### Selecting among crystals of three elements by effective hole mass

Among 12 crystals of three elements, the one with an effective hole mass of 0.617 mₑ, within 0.050 mₑ, was sought by calculating one candidate after another with PW91 in GPAW 26.7.0. The crystal structures used here had been relaxed beforehand with PBE.

The following table gathers the band gap of the candidates, taken from earlier calculations.

<table>
<tr><th>candidate</th><th>band gap (eV)</th></tr>
<tr><td>MgPb2Br6 (P-3m1)</td><td>2.66</td></tr>
<tr><td>Sc5In3N8 (Pmm2)</td><td>0.96</td></tr>
<tr><td>CuAg3Br4 (P-43m)</td><td>0.54</td></tr>
<tr><td>ScAlBr6 (R-3)</td><td>1.97</td></tr>
<tr><td>SiGe5N8 (R-3m)</td><td>2.11</td></tr>
<tr><td>YAlO3 (cubic perovskite)</td><td>2.88</td></tr>
<tr><td>Al6AsP5 (P3m1)</td><td>1.63</td></tr>
<tr><td>Si5GeN8 (Pm)</td><td>3.93</td></tr>
<tr><td>MgCO3 (R-3c)</td><td>4.98</td></tr>
<tr><td>Cu3I2Br (Imm2)</td><td>0.55</td></tr>
<tr><td>Pb2TeS (C2/m)</td><td>1.22</td></tr>
<tr><td>Zn3TeO2 (Cmc2_1)</td><td>0.37</td></tr>
</table>

The choice of candidates was guided by a trend seen earlier for crystals of three elements: where the band gap is larger, the effective hole mass is mostly larger as well.

The first calculation, for YAlO3, gives an effective hole mass of 0.756 mₑ. Since the result lies above the target, the next candidate has a smaller band gap. It is MgPb2Br6, at 2.66 eV, and it gives 1.665 mₑ. With MgPb2Br6, the value moves away from the target rather than toward it, so the band gap cannot be the whole story. The search therefore continues. Being too high, the result leads to Pb2TeS, a candidate with a smaller band gap of 1.22 eV. Its calculation gives 0.335 mₑ. A straight line through the last two results puts the target at a band gap of about 1.53 eV. Of the candidates left, Al6AsP5 comes nearest, at 1.63 eV, and it gives 0.389 mₑ. As the result falls short of the target, ScAlBr6, with a larger band gap of 1.97 eV, is calculated next and gives 0.600 mₑ. The value is close enough to 0.617 mₑ to identify this crystal as the one sought, after five runs.